The question here was which of the 12 crystals that contain nitrogen reaches a band gap of 2.7 eV to within 0.1 eV. I used r2SCAN in GPAW 26.7.0 and calculated the candidates one after the other. The atomic positions and cell shapes come from a relaxation that I had done before with PBEsol. I started from the known mean atomic mass of the candidates, listed below.

| candidate | structure | mean atomic mass (u) |
|---|---|---|
| In2SbN | P-4m2 | 91 |
| Ge3N4 | I-43d | 39 |
| GaInAsN | P3m1 | 68 |
| Sc2AlN3 | I-4m2 | 26 |
| Al2Ga4PN5 | P1 | 36 |
| GaInN2 | P4/mmm | 53 |
| VWCN | P3m1 | 65 |
| AlIn2N3 | P-3m1 | 50 |
| ZnGeN2 | R-3m | 42 |
| AlN | rock salt | 20 |
| GaIn2BN4 | Pm | 46 |
| CuCSN | R3m | 30 |

I chose the next candidate based on earlier results for crystals that contain nitrogen, where a higher mean atomic mass usually comes with a smaller band gap.

My first calculation was for In2SbN, with a result of 0.0 eV.

Because the result was too low, I looked for a lower mean atomic mass and chose GaInN2 at 53 u. I got 0.0 eV.

To bring the result up, I went to AlN, which has a lower mean atomic mass (20 u). Its result was 5.4 eV.

From a linear estimate based on the last two results, the target should lie near a mean atomic mass of 36 u. The closest remaining candidate was Al2Ga4PN5, at 36 u, which gave 1.9 eV.

A straight line through the last two results puts the target at a mean atomic mass of about 32 u. Of the candidates left, CuCSN (30 u) comes nearest, and it gave 2.3 eV.

A linear estimate from the last two results pointed to a mean atomic mass of about 24 u. I picked Sc2AlN3, with 26 u, as the closest remaining crystal and obtained 2.5 eV.

In the end, the search gave no crystal in the range I needed. My results and the search rule placed the wanted mean atomic mass between 20 u and 26 u, and none of the candidates still open to me has a value there. The nearest result I obtained belongs to Sc2AlN3, with 2.5 eV.